Selection among crystals of two elements by maximum zone-centre phonon frequency without LO shift

One of 10 crystals of two elements is to be identified whose maximum zone-centre phonon frequency without LO shift comes to 397 cm⁻¹, within 10 cm⁻¹. The candidates are calculated in turn with PBE in SIESTA 5.4.2. The table below gives the known mean atomic mass of every candidate.

| candidate | structure | mean atomic mass (u) |
|---|---|---|
| In3Ag | P4/mmm | 113.08 |
| Ni2Cu3 | C2/m | 61.60 |
| CaSi2 | R-3m | 32.08 |
| SiC2 | P3m1 | 17.37 |
| Ca3P4 | Fdd2 | 34.88 |
| HfTa | P4/mmm | 179.72 |
| Zr2Ag | I4/mmm | 96.77 |
| Al2Co | Cmmm | 37.63 |
| GePb7 | P-43m | 190.38 |
| NbSi2 | I4/mmm | 49.69 |

Within crystals of two elements, those with a higher mean atomic mass have in earlier results mostly shown a lower maximum zone-centre phonon frequency without LO shift. The next candidate is chosen with this in mind. For HfTa, the first candidate, the calculation gives 97 cm⁻¹. Being below the target, the result points to a crystal with a lower mean atomic mass. For In3Ag, with 113.08 u, the calculation gives 114 cm⁻¹. The result falls short of the target. The next candidate is therefore Ni2Cu3, whose mean atomic mass is lower at 61.60 u. Its result is 252 cm⁻¹. Too low a result calls for a lower mean atomic mass. The candidate CaSi2, at 32.08 u, gives 415 cm⁻¹. A straight line through the two latest results reaches the target at a mean atomic mass near 35.34 u. With 34.88 u, Ca3P4 is the nearest remaining candidate and gives 400 cm⁻¹. The crystal sought has thereby been found, after five runs in total.